The target is a maximum zone-centre phonon frequency without LO shift of 496 cm⁻¹ ± 10 cm⁻¹. Among 11 crystals of space group I4mm that contain oxygen, candidates are calculated one by one using MACE-MPA-0 (MACE 0.3.16).

The bulk modulus of the candidates, known from previous calculations, is listed below.

| candidate | bulk modulus (GPa) |
|---|---|
| CuSnO2 | 105 |
| ZrNbPb2O6 | 105 |
| La3YCl4O4 | 61 |
| KLaCrO4 | 95 |
| Ca4BiSbO | 44 |
| BaSrIrO4 | 113 |
| La3BiCl4O4 | 59 |
| YBiTeO2 | 77 |
| BaSrOsO4 | 117 |
| BaSrRhO4 | 99 |
| BaSrCa2Sb2O | 43 |

The selection is guided by earlier results for crystals of space group I4mm that contain oxygen: in these, bulk modulus and maximum zone-centre phonon frequency without LO shift mostly increase together.

Starting with La3YCl4O4, the maximum zone-centre phonon frequency without LO shift is 510 cm⁻¹. This is above the target, so the next candidate has a lower bulk modulus: La3BiCl4O4, with a bulk modulus of 59 GPa. It gives 496 cm⁻¹. This crystal is therefore identified as the one sought, and no further candidates are examined.